For CoNi2Ge6 (I4/mmm), the biaxial strain in the (001) plane is sought at which the mean nearest-neighbour distance equals 2.476 Å within 0.001 Å. The search uses MACE-MPA-0 as implemented in MACE. Runs may be carried out at -1, -0.5, 0, +0.5 and +1 %, and at no other settings.

At 0 %, the starting point, the result is 2.471 Å. It is known that stretching a crystal usually moves its atoms apart. With the present value too low, the search therefore moves to +1 %, which returns 2.480 Å.

Fitting a straight line to the last two results puts the target at roughly +0.56 %. The closest setting that can be used is +0.5 %, and it gives 2.476 Å. This falls within tolerance, so the search is complete after three runs.